### Finding the pressure that gives NbAlRu2 (Heusler) a chosen lattice parameter a

We look for the pressure at which the lattice parameter a of NbAlRu2 (Heusler) reaches 6.1318 Å within 0.0020 Å, and answer this with r2SCAN calculations in VASP 6.6.1. Calculations are possible at 0, 1.5, 3 and 4.5 GPa and at no intermediate or further settings.

Our first run uses 0 GPa and returns 6.1554 Å. The current result is too high. It is known that pressure usually shortens the lattice parameters. The search accordingly steps to 1.5 GPa, where the value becomes 6.1433 Å. A straight line through the last two runs reaches the target at about 2.9 GPa. The nearest available setting is 3 GPa, and it gives 6.1314 Å. The value falls within the tolerance, and the search concludes here.